**Search among films that contain tin for a target work function**

Candidates: 13 films that contain tin. Target: a work function of 4.74 eV, within 0.03 eV. Method PBE, code VASP 6.6.1, one candidate per run. Earlier calculations give the mean nearest-neighbour distance of each candidate:

| candidate | crystal structure | film | mean nearest-neighbour distance (Å) |
|---|---|---|---|
| CuAg2Sn(100) | Pmmn | 7.1 Å | 2.86 |
| CuAgAuSn(10-10) | – | 8 Å, Ag at the surface | 2.63 |
| CeY2Sn9(111) | – | 8 Å, Y at the surface | 3.25 |
| LaCu2Sn2(100) | P4/nmm | 9.0 Å | 2.73 |
| IrSnO4(100) | Cmmm | 6.6 Å | 1.98 |
| Ni3Sn4(110) | C2/m | 7.7 Å | 2.56 |
| SnBi(100) | – | 9 Å, Sn at the surface | 3.12 |
| Ni2AuSn(110) | Heusler | 6.6 Å | 2.64 |
| Ni3CuSn2(001) | Immm | 12.8 Å | 2.54 |
| CdSnSb2(11-20) | – | 7 Å, Sb at the surface | 2.83 |
| Mn3Sn(0001) | P6_3/mmc | 6.5 Å | 2.70 |
| Ni4Si2GeSn(001) | – | 12 Å, Sn at the surface | 2.33 |
| Cu2AgSn(100) | Ama2 | 6.7 Å | 2.69 |

The choice follows a trend seen in earlier results for films that contain tin: where the mean nearest-neighbour distance is larger, the work function is mostly smaller.

The first candidate is SnBi(100), with a calculated work function of 4.20 eV. Too low. The next choice is CdSnSb2(11-20), whose mean nearest-neighbour distance is smaller at 2.83 Å. It yields 4.74 eV. This is the crystal sought, and the search ends.